For CO2 (rutile), the pressure giving a lattice parameter a of 4.201 Å (within 0.020 Å) is determined by PBEsol+D3(BJ)-ATM calculations in the unnamed code. Only the settings 0, 1, 2 and 4 GPa are accessible to the calculations.

A first run at 0 GPa gives 4.430 Å.

As the value is too high and pressure usually shortens the lattice parameters, the next run uses 2 GPa. The result is 4.072 Å.

By linear estimate from the last two runs, the target lies at about 1.3 GPa. The run at 1 GPa, the nearest setting available, gives 4.194 Å.

The result meets the target of 4.201 Å within tolerance, so the search stops here, after three runs.